# Locating the strain along [1-100] under uniaxial stress at which MoN (NiAs type) reaches the wanted density

At which strain along [1-100] under uniaxial stress does the density of MoN (NiAs type) come to 9.545 g/cm³, within 0.010 g/cm³? We answer this with LDA runs in VASP. The setup allows runs at -2, -1, 0, +1 and +2 % and at no other settings.

At +1 % the calculation returns 9.400 g/cm³.

So far the value is too low, and stretching a crystal usually lowers its density. This points to 0 % as the next setting. It gives 9.447 g/cm³.

The linear estimate from the last two runs points to -2.1 %. We run at -2 %, the closest setting we have, and get 9.543 g/cm³.

This is within the tolerance, so the search stops here.